Here the search is over 14 crystals of two elements for an effective hole mass of 1.0 mₑ, allowing 0.1 mₑ. The calculations are done one at a time with r2SCAN+D3(BJ) in VASP.

From earlier calculations, the minimum direct gap of each candidate is already known:

```
candidate,structure,minimum direct gap (eV)
RbN3,P4/mmm,4.2
CdI2,P6_3mc,2.8
PtO2,CdI2 type,2.2
GaAs,zinc blende,1.1
SnO,Pmn2_1,2.4
GeBr4,P-43m,2.8
GeP,C2/m,0.9
Sn2O3,C2/m,2.2
Ga2Se5,C2/m,1.8
H2O,P4_2nm,6.5
InBr3,C2/m,3.2
TeI,C2/m,1.2
RuO4,P-43n,2.6
AuBr,I4_1/amd,2.1
```

Among crystals of two elements, the earlier results show a trend: a larger minimum direct gap mostly comes with a larger effective hole mass. This tells us where to look.

The first candidate is PtO2, with an effective hole mass of 2.3 mₑ.

The value is above the target. A crystal with a smaller minimum direct gap is needed, so I took GeP (minimum direct gap of 0.9 eV), and it gives 0.3 mₑ.

Fitting a straight line to the last two results suggests a minimum direct gap of about 1.4 eV. Among the remaining candidates, TeI (1.2 eV) is nearest, and it gives 1.1 mₑ.

This crystal matches the target within tolerance, which ends the search.